Looking through crystals with the rock-salt structure for a suitable Fermi velocity

This part looks for a crystal among 15 crystals with the rock-salt structure whose Fermi velocity is 11.0 ×10⁵ m/s, with a tolerance of 0.3 ×10⁵ m/s. Candidates are calculated one after the other with LDA, using GPAW. Before these calculations, the crystal structures were relaxed with PBEsol, which is another method. Before the search starts, the mean atomic mass of each candidate is known. The values are given below.

| candidate | mean atomic mass (u) |
|---|---|
| InSb | 118 |
| ScS | 39 |
| MnS | 43 |
| LaS | 85 |
| ZrS | 62 |
| CoO | 37 |
| TaC | 96 |
| GeC | 42 |
| InSe | 97 |
| MoP | 63 |
| CoSi | 44 |
| NbC | 52 |
| PtSe | 137 |
| NiH | 30 |
| PbBi | 208 |

Among crystals with the rock-salt structure, a higher mean atomic mass has mostly been found together with a higher Fermi velocity in earlier results, so this helped decide which candidate to try next. The search starts with MnS, which gives 5.5 ×10⁵ m/s. The value is too low. The next choice is therefore InSb, which has a higher mean atomic mass of 118 u, and its result is 10.1 ×10⁵ m/s. The last two results give a straight line. The target lies at a mean atomic mass of about 133 u. Of the candidates left, PtSe is closest (137 u). It gives 10.9 ×10⁵ m/s. Since this lies within the tolerance, this crystal is the one being searched for.